## Which of the crystals of four elements has the wanted band gap

This search covers 11 crystals of four elements. The target band gap is 1.9 eV, with a tolerance of 0.1 eV. One candidate at a time is calculated with HSE06@PBE, using GPAW 26.7.0. Before these calculations, the structures were relaxed with another method. That method was PBEsol. The table below lists the mean atomic mass of each candidate. These values are already known.

\begin{tabular}{lr}
\hline
candidate & mean atomic mass (u) \\
\hline
Li2Ga2SO3 (Pc) & 29.17 \\
Ga2B2PN3 (P3m1) & 29.26 \\
NaSr2BrO6 (Fm-3m) & 37.41 \\
SrTaNO2 (Ama2) & 62.91 \\
MgHgTeSe (R3m) & 107.87 \\
NaSrIn3P4 (P-43m) & 64.33 \\
CaMgGe2O6 (R-3) & 30.56 \\
Ca2ZnMoO6 (I4/m) & 33.75 \\
MgZn2CdTe4 (Pm) & 97.23 \\
La4SeSO4 (P2/m) & 73.07 \\
CsLuSn2O6 (I-42m) & 64.13 \\
\hline
\end{tabular}

We use a rule from earlier results for crystals of four elements. In these crystals, the band gap mostly falls as the mean atomic mass rises. So a higher mean atomic mass points to a smaller band gap.

The first candidate is Ca2ZnMoO6. Its band gap comes out at 4.2 eV.

The value lies above the target. So the next candidate should have a higher mean atomic mass. We take La4SeSO4, whose mean atomic mass is 73.07 u. The result is 4.0 eV.

This result is too high. A crystal with a higher mean atomic mass is tried next. That is MgHgTeSe, with a mean atomic mass of 107.87 u. It gives 1.0 eV.

A straight line through the last two results puts the target at a mean atomic mass of about 97.43 u. Among the remaining candidates, MgZn2CdTe4 comes nearest, at 97.23 u. It gives 1.9 eV.

This crystal meets the target within the tolerance. No further candidates are needed.